Among 10 crystals of space group Pbam, we search for one with a band gap of 3.6 eV within 0.2 eV, calculating each candidate separately with r2SCAN in VASP. The table below lists the mean nearest-neighbour distance of every candidate, taken from earlier calculations.

```
candidate  mean nearest-neighbour distance (Å)
Nb2Pd3Te8                               2.6551
Ca5Ga2As6                               2.6869
Ca2HfO4                                 2.1593
Nb2Pd3Se8                               2.4793
Ba2PbO4                                 2.3377
Ta2O5                                   1.8626
Mg2SiO4                                 1.8615
Nb2Pd3S8                                2.3607
Nb2Se5                                  2.4220
Ti3Rh5                                  2.5591
```

Among crystals of space group Pbam, a larger mean nearest-neighbour distance has mostly come with a smaller band gap in earlier results. The search used this to decide which candidate to try. For the first candidate, Nb2Pd3Se8, the result is 0.7 eV. The result is below the target, so we choose a crystal with a smaller mean nearest-neighbour distance, namely Ta2O5 (1.8626 Å). It gives 3.5 eV. This is within the tolerance, and the search ended after two runs with this crystal.